The target is an elastic constant C33 of 238 GPa, within 10 GPa. The candidates are 16 crystals of space group P4/mmm. Each is calculated in turn with PBEsol in the unnamed code.

The table gives the mean nearest-neighbour distance for each candidate. These values come from earlier calculations.

\begin{tabular}{lr}
\hline
candidate & mean nearest-neighbour distance (Å) \\
\hline
InAuSn2 & 3.169 \\
La2CuAg & 3.130 \\
TiTaAl5W & 2.754 \\
SrSn2PbO6 & 2.198 \\
Pt4SiGe & 2.471 \\
Mn6AlNiC2 & 2.027 \\
KNaTa2O6 & 2.141 \\
TiAl2Co & 2.535 \\
AlCo2Ag & 2.603 \\
Ba2HfNbO6 & 2.217 \\
InAg2Au & 2.877 \\
Ba2ZrTiO6 & 2.173 \\
HfTiPb2O6 & 2.136 \\
SrAl2Ag & 2.912 \\
Al5PtW2 & 2.712 \\
Al6Cu3PtRu2 & 2.570 \\
\hline
\end{tabular}

For crystals of space group P4/mmm, mean nearest-neighbour distances and elastic constants C33 mostly move in opposite directions in earlier results. So a larger mean nearest-neighbour distance points to a lower elastic constant C33. The choice follows this rule. The first candidate is La2CuAg. Its elastic constant C33 comes out as 62 GPa. The result lies below the target. So we move to a smaller mean nearest-neighbour distance. AlCo2Ag, with 2.603 Å, gives 200 GPa. The last two results define a straight line. It reaches the target at a mean nearest-neighbour distance of roughly 2.458 Å. The nearest candidate left is Pt4SiGe, at 2.471 Å, which gives 242 GPa. That is the crystal we wanted. The search took three runs.